**Matching a required Young's modulus across crystals that contain strontium**

Among 14 crystals that contain strontium, the crystal with a Young's modulus of 147.5 GPa, within 8.0 GPa, was searched for by calculating candidates individually with MACE-MPA-0 in MACE.

Earlier calculations provide the formation energy of each candidate. These are collected in the following table.

| candidate | structure | formation energy (eV/atom) |
|---|---|---|
| Sr2TiIrS6 | I4/m | -1.155 |
| Ba2Sr7 | P-3m1 | 0.008 |
| BaSr2Ta3O9 | Cmmm | -3.008 |
| BaSrTaSnO6 | P4/mmm | -2.692 |
| Sr3ZrTiRuO9 | P3m1 | -2.863 |
| SrTiNi2Sb2 | R3m | -0.620 |
| SrZrNbPbO6 | P2/m | -2.723 |
| Sr4CoCuN4 | C2/m | -0.545 |
| Sr2TiNbO6 | Fm-3m | -3.116 |
| Sr4NbRhO8 | C2/m | -2.620 |
| Sr2HfTiO6 | P4/mmm | -3.395 |
| Sr2ZrPbO6 | P4/m | -2.610 |
| Na5Sr2As3 | I4/mmm | -0.595 |
| K2SrC2O6 | R-3m | -2.176 |

For crystals that contain strontium, previous calculations indicate that those with a higher formation energy mostly have a lower Young's modulus, and the next candidate was chosen on this basis. The first candidate, Sr4CoCuN4, gave a Young's modulus of 76.2 GPa. Since the value was too low, Sr2TiIrS6 was calculated next, its formation energy of -1.155 eV/atom being lower. The result was 79.1 GPa. The result lies below the target. The next candidate, K2SrC2O6, has a lower formation energy (-2.176 eV/atom) and gave 50.6 GPa. Contrary to the rule of thumb, the value for K2SrC2O6 lies further from the target, so the formation energy is not all that matters. The search was continued. With the result below the target, the search moved to Sr2HfTiO6, whose formation energy is lower at -3.395 eV/atom, and obtained 252.8 GPa. A straight line through the last two results places the target at a formation energy of about -2.760 eV/atom. Of the remaining candidates, SrZrNbPbO6 (-2.723 eV/atom) comes closest, and it gave 155.4 GPa. This crystal thus satisfies the target of 147.5 GPa and concludes the search.